Here we search for a minimum direct gap of 3.17 eV, within 0.20 eV, among 10 crystals that contain lutetium. Candidates are calculated one at a time with HSE06@PBE in GPAW 26.7.0. The structures used here come from an earlier relaxation with PBEsol. Before starting, here is the mean atomic mass of every candidate:

| candidate | structure | mean atomic mass (u) |
|---|---|---|
| LuNbO4 | Cmmm | 55.31 |
| LaLuAl2O6 | I-42m | 46.38 |
| NaLuHf2O6 | Pmm2 | 65.09 |
| LuNbSi2O8 | I-4m2 | 37.67 |
| LuYSi2O7 | C2 | 39.28 |
| LuTlTe2 | I4/mcm | 158.64 |
| CsLu2AsC | P4mm | 113.96 |
| LaLuSi2O7 | C2 | 43.82 |
| LuAlGa2O6 | Cm | 43.74 |
| CsLuSn2O6 | I-42m | 64.13 |

To choose the next candidate, we use a trend seen in earlier results for crystals that contain lutetium: those with a higher mean atomic mass mostly have a smaller minimum direct gap. The first candidate is LaLuSi2O7, and its minimum direct gap comes out as 6.75 eV. We need a lower result, which points to a higher mean atomic mass. CsLu2AsC, with 113.96 u, gives 1.66 eV. Since we are below the target, we move to a lower mean atomic mass and try NaLuHf2O6, with a mean atomic mass of 65.09 u. This gives 5.18 eV. This is where the search stops without a match. Going by the results so far and the rule we used to pick candidates, the crystal we want should have a mean atomic mass between 65.09 u and 113.96 u. None of the untried candidates falls in that window. The closest we got was CsLu2AsC, with 1.66 eV.